In this part I wanted to find out which of 8 crystals that contain silicon has an effective electron mass of 0.6 mₑ, within 0.1 mₑ. I calculated the effective electron mass for one candidate at a time with PBEsol in GPAW 26.7.0. The table below lists the minimum direct gap of each candidate, taken from earlier calculations.

| candidate | structure | minimum direct gap (eV) |
|---|---|---|
| SiSe2 | P6_222 | 0.904 |
| SnSiO4 | I4_1/amd | 2.283 |
| Si3Ge7 | Imm2 | 0.751 |
| HfSiO4 | Fmmm | 4.341 |
| SiGe | I-4m2 | 0.472 |
| MgZnSi2O6 | C2/c | 4.101 |
| HfTi2SiO8 | Pmmm | 1.339 |
| CuAgHgSiS4 | I-4 | 0.403 |

Earlier results for crystals that contain silicon show that those with a larger minimum direct gap mostly have a larger effective electron mass. I used this to guide my choice.

My first calculation was for SnSiO4, with a result of 0.3 mₑ. The value was too low. I therefore picked HfSiO4, with a larger minimum direct gap of 4.341 eV, and got 0.8 mₑ. The straight line through the two most recent results meets the target at a minimum direct gap of about 3.518 eV. The nearest candidate still left was MgZnSi2O6 (4.101 eV), which gave 0.4 mₑ. In the end, the search gave no crystal in the range I needed. My results and the search rule placed the wanted minimum direct gap between 4.101 eV and 4.341 eV, and none of the candidates still open to me has a value there. The nearest result I obtained belongs to MgZnSi2O6, with 0.4 mₑ.